Which biaxial strain in the (111) plane gives ZnCu (CsCl type) a strain normal to the plane of 1.28 %, to within 0.10 %? Runs with PBEsol in the unnamed code settle the question. Only the settings -2, -1, +1 and +2 % are available for runs.

The first run, at +1 %, gives -0.61 %.

So far the result is too low. We know that a crystal that is stretched in a plane usually gets thinner across it. This tells us which side to search, and the next run uses -2 %, which gives 1.22 %.

This lies within the tolerance, so the search stops.